Our goal was a lattice parameter a of 5.83 Å, within 0.01 Å, for TiO2 (P6_3/mmc). The question was which share of Ti replaced by Ge gave this, and we found out by calculation with rigid-ion Morse in LAMMPS 22 Jul 2025. We could only run calculations at 0, 25, 50, 75 and 100 %, so we limited the search to these settings.

We started at 75 % and got 5.66 Å. The value was below the target, but a single run did not show the direction to move in. We tried 50 % next and got 5.72 Å. The last two runs defined a straight line, which met the target at about 4 %. We chose 0 % as the nearest setting, and it gave 5.83 Å. Since this was close enough to the target of 5.83 Å, no further runs were needed.

To review the procedure, the table below shows every run in the order in which it was performed.

```
share replaced (%)  a (Å)
75                   5.66
50                   5.72
0                    5.83
```